Question: which of these 11 crystals of three elements reaches a minimum direct gap of 4.2 eV, within 0.2 eV? I answer it by calculating candidates one by one with PBEsol0 in VASP. All structures were first relaxed with PBE, and I used them as they were. Below is the mean atomic mass of every candidate, known before the search.

```
candidate         structure  mean atomic mass (u)
LaScO3                 P3m1                 46.37
SrSnO3     cubic perovskite                 50.87
LaAsS3               P2_1/m                 62.00
GeSn2N4                  Pm                 52.30
KNbO3                  Amm2                 36.00
TiSiO4                   P2                 23.32
MgCdSe2                P3m1                 73.66
SiCO4                    C2                 17.35
Sc2I3Br3                P-6                 88.79
Si2GeO6                  C2                 24.98
SrTiO3     cubic perovskite                 36.70
```

Earlier results for crystals of three elements show that those with a higher mean atomic mass mostly have a smaller minimum direct gap. I use this to choose the next candidate.

I begin with LaScO3 and get a minimum direct gap of 6.0 eV. The value is too high, so the next candidate is LaAsS3, with a higher mean atomic mass of 62.00 u. It yields 2.9 eV. The straight line through the last two results crosses the target at a mean atomic mass of about 55.45 u. I therefore calculate GeSn2N4 (52.30 u), which gives 2.2 eV. The value for GeSn2N4 moved the wrong way. The mean atomic mass is clearly not the only thing that counts, and I continue. To bring the value up I need a lower mean atomic mass, so I calculate SrSnO3 (50.87 u) and find 4.1 eV. The result is within the tolerance, so this is the crystal I wanted.